We look for the biaxial strain in the (0001) plane at which the mean nearest-neighbour distance of Cd2AsCl (P3m1) reaches 2.637 Å, within 0.002 Å, using PBE in VASP. We can run at -3.6, -2.4, -1.2 and 0 % only.

The first run, at 0 %, gives 2.649 Å. So far the result is too high. Given that stretching a crystal usually moves its atoms apart, -1.2 % is the natural next step, and it gives 2.637 Å. This lies within the tolerance of the target, so the search ends after two runs.